## Locating a prescribed formation energy within crystals that contain selenium

Among 11 crystals that contain selenium, the search looks for a formation energy of −0.837 eV/atom, allowing 0.030 eV/atom. Each candidate is calculated separately with PBE in VASP 6.6.1. Known beforehand for all candidates is the mean atomic mass, given here:

```
candidate	structure	mean atomic mass (u)
Mg5ZnSe5S	Pm	51.2
GeBi2Te2Se2	I-4m2	129.1
Zn3Hg2Se2S3	R3m	85.1
Zn4CdHg3Se8	R3m	100.5
Pb3TeSeS	Cm	143.4
Ag3AsSe3	R3c	90.8
CaZn3Se4	Amm2	69.0
SiGe2PbSe5	Cm	86.2
ZnCd4Te2Se2S	Cm	96.0
Ge2SeS	P4/mmm	64.1
BiSb3Te4Se2	Cm	124.3
```

Earlier results for crystals that contain selenium show that those with a higher mean atomic mass mostly have a higher formation energy. This guides the choice of candidates.

Run 1: Ag3AsSe3, with a formation energy of −0.098 eV/atom. This is too high, so the next candidate has a lower mean atomic mass: Ge2SeS, with 64.1 u. It gives −0.191 eV/atom. Above target, so the next candidate is Mg5ZnSe5S, with a lower mean atomic mass of 51.2 u. It gives −1.167 eV/atom. Outcome: no crystal found. Taken together, the results and the search rule put the expected mean atomic mass between 51.2 u and 64.1 u. None of the candidates not yet computed falls in this interval. Closest value obtained: −1.167 eV/atom, for Mg5ZnSe5S.